### Finding the pressure that gives Pt (fcc) a set volume per atom

The question is which pressure brings the volume per atom of Pt (fcc) to 15.15 Å³, within 0.03 Å³. Each run uses r2SCAN in VASP. Only the settings 0, 2.5, 5 and 10 GPa are available for runs.

A first calculation at 0 GPa yields 15.33 Å³.

The current value is too high. As pressure lowers the volume per atom, the search steps to 2.5 GPa and obtains 15.20 Å³.

Not far enough yet. Continuing to 5 GPa gives 15.07 Å³.

No setting meets the target of 15.15 Å³. It lies between the results of the neighbouring settings 2.5 GPa and 5 GPa, but neither is within tolerance. The closest is 2.5 GPa, at 15.20 Å³. A straight line between the two results reaches the target at about 3.5 GPa.